Matching a required density of states near the Fermi level within a set of crystals of space group P4/mmm

Calculations with BLYP in Quantum ESPRESSO 7.5 are used to find, among 8 crystals of space group P4/mmm, one whose density of states near the Fermi level equals 0.21 states/eV per atom within 0.01 states/eV per atom. One candidate is calculated at a time. The crystal structures were relaxed beforehand with PBE.

The mean atomic mass, known for all candidates, is given in the table below.

| candidate | mean atomic mass (u) |
|---|---|
| AlRuBi2O6 | 64.2 |
| BaSrTa2O6 | 68.3 |
| BaSrRu2O6 | 52.3 |
| Sr2TiNbO6 | 41.2 |
| TiAlBi2O6 | 58.9 |
| TiCo6W | 73.2 |
| YGa5Co | 70.9 |
| NiCu6Pt | 79.4 |

Among crystals of space group P4/mmm, a higher mean atomic mass has mostly gone with a higher density of states near the Fermi level in earlier results, and the search uses this as a guide. For NiCu6Pt, the first crystal calculated, the density of states near the Fermi level is 0.49 states/eV per atom. As the result exceeds the target, the next candidate should have a lower mean atomic mass. AlRuBi2O6, with 64.2 u, yields 0.33 states/eV per atom. The straight line through the two most recent results reaches the target at a mean atomic mass of about 52.8 u. BaSrRu2O6, whose mean atomic mass of 52.3 u is nearest, yields 0.41 states/eV per atom. BaSrRu2O6 moved the result away from the target, showing that the mean atomic mass is not all that matters. To bring the result down, a crystal with a lower mean atomic mass is chosen, namely Sr2TiNbO6 at 41.2 u, and it yields 0.21 states/eV per atom. With this result the target of 0.21 states/eV per atom is met within the tolerance, and this crystal is therefore the answer.